To pin down the biaxial strain in the (110) plane at which HfO2 (P4_2/nmc) had an in-plane stress of -4.687 GPa, within 0.900 GPa, a series of PBEsol runs was made in VASP. Only a fixed set of settings was available for the simulations: -2, -1, +1 and +2 %.

Starting at +1 %, the calculation returned 4.281 GPa. With the current value too high, the search drew on a basic fact: more stretching needs more tensile stress. Following it, the next run was made at -1 % and gave -4.873 GPa.

That settled it. The result lay within the tolerance, and two runs had been enough. Interpolated from the runs, the setting for exactly -4.687 GPa came out at about -0.96 %.